Target longitudinal speed of sound: a search among crystals of space group R32

Among 13 crystals of space group R32, we look for one whose longitudinal speed of sound lies within 0.20 km/s of 6.87 km/s. The calculations use UPET at the PET-MAD-S 1.6 level, one candidate at a time. The mean nearest-neighbour distance of each candidate is known from earlier calculations and is listed below.

\begin{tabular}{lr}
\hline
candidate & mean nearest-neighbour distance (Å) \\
\hline
Lu2Mg & 3.314 \\
VW2N3 & 2.136 \\
TaV2N3 & 2.098 \\
TaNb2N3 & 2.225 \\
InPd5 & 2.787 \\
Zr2CdHgS6 & 2.496 \\
In4Se3S3 & 2.632 \\
AlInS3 & 2.457 \\
Ca3BBr3N2 & 2.211 \\
Ba2SrPt3Sb3 & 2.930 \\
BaSr2Pt3Sb3 & 2.915 \\
VMo2N3 & 2.132 \\
W3PN2 & 2.194 \\
\hline
\end{tabular}

Among crystals of space group R32, a larger mean nearest-neighbour distance has mostly gone with a lower longitudinal speed of sound in earlier results. The search uses this to decide which candidate to try.

First, Zr2CdHgS6 is calculated, giving 5.11 km/s. Too low. The next choice is TaV2N3, whose mean nearest-neighbour distance of 2.098 Å is smaller, and it yields 8.07 km/s. Linear estimate for the mean nearest-neighbour distance at the target: about 2.259 Å. Nearest remaining candidate: TaNb2N3, at 2.225 Å, giving 7.20 km/s. As the value exceeds the target, a crystal with a larger mean nearest-neighbour distance is chosen next. This is AlInS3, at 2.457 Å, and the result is 6.01 km/s. After four runs, the workflow stops without finding a suitable crystal. The rule that guided the search, taken together with the values obtained, places the required mean nearest-neighbour distance between 2.225 Å and 2.457 Å. No untried candidate lies within that interval. The nearest value came from TaNb2N3, with 7.20 km/s.